Target: a mean nearest-neighbour distance of 2.2190 Å within 0.0200 Å, among 11 crystals that contain magnesium. Each candidate was calculated individually with MACE-MPA-0 using MACE.

The candidates and their known values of mean atomic mass are given in the table below.

| candidate | mean atomic mass (u) |
|---|---|
| MgTiO3 (R-3) | 24.0 |
| Mg2Zn2SeS3 (Pm) | 44.3 |
| Mg2Zn2SeS3 (P3m1) | 44.3 |
| Mg2Zn3CdO6 (R3) | 37.8 |
| Mg2SiGeO6 (C2/m) | 24.5 |
| MgZn2CdO4 (I4/mmm) | 41.4 |
| MgZrO3 (R-3) | 32.7 |
| RbMgF3 (cubic perovskite) | 33.4 |
| Mg4MnO5 (I4/mmm) | 23.2 |
| Mg2AgPt (P4/mmm) | 87.9 |
| Mg2Zn2CoO5 (Imm2) | 31.8 |

Earlier results for crystals that contain magnesium show that those with a higher mean atomic mass mostly have a larger mean nearest-neighbour distance. This trend guided the choice of candidates.

Starting with Mg2AgPt, the mean nearest-neighbour distance comes out as 2.7870 Å.

This is above the target, so a crystal with a lower mean atomic mass was chosen next: Mg2Zn2SeS3 (Pm), whose mean atomic mass is 44.3 u. It gives 2.4154 Å.

To lower the result, a candidate with a lower mean atomic mass was selected: Mg2Zn2CoO5, with 31.8 u. It gives 2.1450 Å.

Linear estimate: a mean atomic mass of about 35.2 u. Nearest remaining candidate: RbMgF3, with 33.4 u. Result: 2.2317 Å.

The result matches the target of 2.2190 Å within the tolerance, so this is the crystal sought.